The pressure required for GaB2PN2 (P3m1) to have a maximum zone-centre phonon frequency without LO shift of 1092 cm⁻¹, within a tolerance of 4 cm⁻¹, is found through a series of PET-OMat-S calculations in UPET. Calculations are available only at the settings 0, 5, 10 and 15 GPa.

At 10 GPa, the initial run gives 1116 cm⁻¹.

As the value exceeds the target and the direction of change is not yet known, a further run at 0 GPa is made. It yields 1079 cm⁻¹.

A straight line through the last two runs reaches the target at about 3.5 GPa. The nearest available setting is 5 GPa, which gives 1099 cm⁻¹.

No setting in the available range achieves the target of 1092 cm⁻¹ within the tolerance. The results for 0 GPa and 5 GPa, which are neighbours, lie on either side of it. The nearer of the two is 5 GPa, at 1099 cm⁻¹, and a straight line through both results crosses the target at approximately 3.2 GPa.